## Finding the thickness of a film with (001) faces that gives HfC (rock salt) a chosen work function

We want to find the thickness of a film with (001) faces at which HfC (rock salt) has a work function of 3.1 eV, with a tolerance of 0.1 eV. To do this, we run PBE calculations in CP2K at several settings. Keep in mind that the search is limited to the settings 4.6, 7, 9.3 and 11.6 Å, because runs can only be carried out at these.

To start, we try 11.6 Å, which gives 4.1 eV. We started at the edge of the range of settings. That result was too high, which left only the settings on one side as candidates. Of these, 7 Å came next, with a result of 3.8 eV. The last step went the right way, but not far enough, so we go further, to 4.6 Å. This gives 3.1 eV. That is close enough to the target of 3.1 eV, and no further runs were needed. In total the search took three runs.

The table below lists every run described above, in the order in which it was made.

```
thickness (Å),work function (eV)
11.6,4.1
7,3.8
4.6,3.1
```